To find the pressure at which Co5Ni2SiGe3 (P-6m2) has a lattice parameter c of 9.731 Å (within 0.010 Å), I ran a series of PBEsol calculations with VASP 6.6.1. Keep in mind that the available settings are limited to 0, 3, 6, 9 and 12 GPa.

Starting at 3 GPa, the calculation yields 9.700 Å. At this point the result is too low. We know that pressure usually shortens the lattice parameters, so the search moves to 0 GPa, and that run gives 9.756 Å. No available setting hits the target. The neighbouring settings 0 GPa and 3 GPa bracket 9.731 Å, yet both miss it by more than the tolerance, with 0 GPa coming closest at 9.756 Å. Interpolating linearly between them puts the target at roughly 1.3 GPa.